At what biaxial strain in its plane does the film height of NbSeS (single layer) come to 3.294 Å, within 0.007 Å? To answer this, we carried out PBEsol calculations with VASP 6.6.1. The setting can take only the values -3, -1.5, 0, +1.5 and +3 %, and no other values were available for the calculations.

The first run, at 0 %, gives 3.223 Å. This falls short of the target. A second run, at +3 %, is needed to see which way the value moves, and it gives 3.155 Å.

A straight line through the last two runs reaches the target at about -3.1 %. The nearest available setting is -3 %, which gives 3.295 Å. This is within the tolerance of the target, and the search ends here.